Exercise: setting the lattice parameter a of SiC (zinc blende) by changing the share of C replaced by Ge

At which share of C replaced by Ge does the lattice parameter a of SiC (zinc blende) reach 4.6343 Å, within 0.0600 Å? We answer this with AM05 calculations in VASP. The settings you can choose from are 0, 25, 75 and 100 %, and nothing in between can be run.

Starting at 0 %, we obtain 4.3559 Å. With 75 %, the next run gives 5.2494 Å. This is the only direction left, because the first run used the last setting at one end of the range and its value was too low.

A linear estimate based on the last two runs points to about 23 %. We take the nearest available setting, 25 %, which gives 4.6578 Å. This lies within the tolerance of the target, so no further runs are needed.